Target: a formation energy of −0.9216 eV/atom (within 0.0200 eV/atom) for Ca4LiB3N6 (Im-3m). The share of Ca replaced by Mg is varied and each setting is calculated with PET-OMat-S in UPET 0.3.1. The entries for this crystal cover 0, 25, 50, 75 and 100 % and no other settings.

The search begins at 100 % with a result of −0.8122 eV/atom.

Because the first run, at the end of the range, gave too high a value, all remaining candidates lie on one side. The next is 75 %, with a result of −0.9303 eV/atom.

The result lies within the tolerance, and the search stops here.